Which of these 13 bismuth-doped crystals reaches a change in volume per atom of 3.14 % within 0.20 %? Running them in turn with HSE06 in the unnamed plane-wave code. Distance to the site's neighbours of the candidates, from earlier calculations:

```json
[
  {"candidate": "Ti", "crystal structure": "P6/mmm", "defect": "Bi-doped, cell of 36 atoms", "mean distance to neighbours (Å)": 2.93},
  {"candidate": "CaRuPb2O6", "crystal structure": "R-3", "defect": "Bi-doped, cell of 30 atoms", "mean distance to neighbours (Å)": 2.36},
  {"candidate": "Cu2GeS3", "crystal structure": "Imm2", "defect": "Bi-doped, cell of 30 atoms", "mean distance to neighbours (Å)": 2.65},
  {"candidate": "ScInTe2", "crystal structure": "R3m", "defect": "Bi-doped, cell of 28 atoms", "mean distance to neighbours (Å)": 3.03},
  {"candidate": "PtSi", "crystal structure": "Pnma", "defect": "Bi-doped, cell of 32 atoms", "mean distance to neighbours (Å)": 2.91},
  {"candidate": "ZrSiO4", "crystal structure": "I4_1/amd", "defect": "Bi-doped, cell of 48 atoms", "mean distance to neighbours (Å)": 2.02},
  {"candidate": "AgInTe2", "crystal structure": "I-42d", "defect": "Bi-doped, cell of 32 atoms", "mean distance to neighbours (Å)": 2.91},
  {"candidate": "BaYAgTe3", "crystal structure": "Cmcm", "defect": "Bi-doped, cell of 36 atoms", "mean distance to neighbours (Å)": 3.08},
  {"candidate": "AlAgTe2", "crystal structure": "I-42d", "defect": "Bi-doped, cell of 32 atoms", "mean distance to neighbours (Å)": 2.81},
  {"candidate": "Si2Ge9C", "crystal structure": "P3m1", "defect": "Bi-doped, cell of 36 atoms", "mean distance to neighbours (Å)": 2.69},
  {"candidate": "ScTaO4", "crystal structure": "P2/c", "defect": "Bi-doped, cell of 24 atoms", "mean distance to neighbours (Å)": 2.08},
  {"candidate": "PdTe", "crystal structure": "NiAs type", "defect": "Bi-doped, cell of 32 atoms", "mean distance to neighbours (Å)": 2.86},
  {"candidate": "In4CuAg3Te8", "crystal structure": "P-4", "defect": "Bi-doped, cell of 32 atoms", "mean distance to neighbours (Å)": 2.83}
]
```

Among bismuth-doped crystals, earlier results link a larger distance to the site's neighbours to a smaller change in volume per atom in most cases. The choice follows this. Bi-doped Ti first. Result: 1.39 %. Under target, so smaller distance to the site's neighbours next. Candidate Bi-doped Cu2GeS3, distance to the site's neighbours 2.65 Å. Result: 3.25 %. So this crystal meets the target of 3.14 %. Search finished after two runs.